This section determines the biaxial strain in the (001) plane at which the mean nearest-neighbour distance of Fe (I4/mmm) equals 2.42 Å to within 0.01 Å, using PET-OMat-S calculations in UPET 0.3.1. The set of settings at which runs are possible is limited to -3, -2, -1 and 0 %.

A first calculation at 0 % gives 2.47 Å. The current value is too high. It is known that stretching a crystal usually moves its atoms apart. The search therefore moves to -1 %, which yields 2.44 Å. The straight line through the two most recent results meets the target at roughly -1.7 %. At -2 %, the nearest setting that can be used, the calculation gives 2.42 Å. With this result inside the tolerance, the search ends.